This section determines the biaxial strain in its plane that brings the film height of ZrSeS (single layer) to 2.95 Å within 0.01 Å. The calculations use LDA in SIESTA. We can run the calculation only at 0, +1, +2 and +3 %.

We start the search at 0 %, which gives 3.02 Å. An extreme setting starts the search, and its result exceeds the target. This leaves candidates on one side only. Among them, +1 % comes next and gives 2.98 Å. Drawing a straight line through the last two results, we expect the target at about +1.7 %. The nearest setting we can use is +2 %, which yields 2.95 Å. This lies within the tolerance, and the search ends after three runs.